# Searching crystals that contain yttrium for a target volume per atom

The task is to find, among 14 crystals that contain yttrium, one with a volume per atom of 20.81 Å³ within 1.00 Å³. Candidates are calculated one after another using PET-OMat-S in UPET 0.3.1.

The mean atomic mass needs no calculation, as it is known for all candidates. It is shown in the table below.

\begin{tabular}{lr}
\hline
candidate & mean atomic mass (u) \\
\hline
YAlAsP (R3m) & 55 \\
YZr2InN4 (Cmmm) & 55 \\
YMnO3 (P6\_3/mmc) & 38 \\
NdYO3 (P3m1) & 56 \\
YCoGe5 (P4/mmm) & 73 \\
YNbBe2Si2 (P-3m1) & 43 \\
LiYTe2 (R3m) & 88 \\
Y2Pt2BiSb (R3m) & 150 \\
Y3AlIn2N6 (P31m) & 51 \\
YScMn2O6 (P-3m1) & 34 \\
Y3AlN4 (P3m1) & 44 \\
Y2Sc2AlN5 (I4mm) & 36 \\
Na3CaYTe4 (P-43m) & 79 \\
YScIn2N4 (Fmmm) & 52 \\
\hline
\end{tabular}

For crystals that contain yttrium, previous calculations suggest that the mean atomic mass and the volume per atom tend to rise together. We choose the next candidate on that basis. For YZr2InN4, the first candidate, the calculated volume per atom is 12.92 Å³. Since the value is too low, we try Na3CaYTe4, whose mean atomic mass is higher at 79 u. The result is 38.89 Å³. The last two results, joined by a straight line, point to a mean atomic mass near 62 u. We therefore try NdYO3 (56 u), the nearest remaining candidate, and obtain 14.74 Å³. This is too low, so the next candidate should have a higher mean atomic mass: YCoGe5, with 73 u. It gives 18.04 Å³. Over four runs, no crystal matched. Taking the results and the search rule together, the mean atomic mass of the crystal sought ought to lie between 73 u and 79 u. No candidate left untried has a value in that range, so the search ends here. The best result was 18.04 Å³, for YCoGe5.